Finding the right ionisation energy among films that contain arsenic

We look for a crystal with an ionisation energy of 5.69 eV, within 0.04 eV, among 13 films that contain arsenic, calculating one candidate after another with HSE03 in VASP 6.6.1. The crystal structures had already been relaxed with PBE before these calculations were made.

Here are the candidates alongside their band gap, as found in earlier calculations.

| candidate | crystal structure | film | band gap (eV) |
|---|---|---|---|
| ZnSnAsP(010) | Cc | 12.3 Å | 0.99 |
| In3AsP2(100) | I-4m2 | 8.5 Å | 1.53 |
| NaMgAs(001) | P4/nmm | 14.4 Å | 1.48 |
| AlIn2Sb2As(11-20) | P3m1 | 9.0 Å | 1.28 |
| GaIn2SbAs2(010) | Imm2 | 6.5 Å | 0.70 |
| GaInAs2(11-20) | P3m1 | 6.3 Å | 1.32 |
| Al5As3P2(11-20) | R3m | 8.0 Å | 1.75 |
| Al2AsP(11-20) | R3m | 6.0 Å | 0.81 |
| Al5As4P(11-20) | R3m | 8.0 Å | 1.70 |
| In2AsP(11-20) | P3m1 | 6.4 Å | 1.61 |
| AlBSbAs(11-20) | R3m | 7.8 Å | 1.09 |
| Mg2As2O7(110) | C2/m | 15.5 Å | 4.82 |
| In3Sb2As(100) | I-4m2 | 4.6 Å | 1.31 |

Earlier results for films that contain arsenic show that those with a larger band gap mostly have a higher ionisation energy as well, which helps to guide the choice. The first candidate is AlIn2Sb2As(11-20), with an ionisation energy of 5.14 eV. To bring the value up, the next choice has a larger band gap: Al5As3P2(11-20), at 1.75 eV, giving 5.86 eV. A linear estimate from the two latest results places the target at about 1.64 eV in band gap. In2AsP(11-20), at 1.61 eV, is the closest remaining candidate, giving 5.63 eV. Since the value is below the target, a crystal with a larger band gap comes next. Al5As4P(11-20), whose band gap is 1.70 eV, yields 5.79 eV. The search ends here without a match. Judging by the results so far and the rule that steered the search, the crystal we are after should have a band gap between 1.61 eV and 1.70 eV, yet none of the candidates still untried falls in that window. The nearest result came from In2AsP(11-20), at 5.63 eV.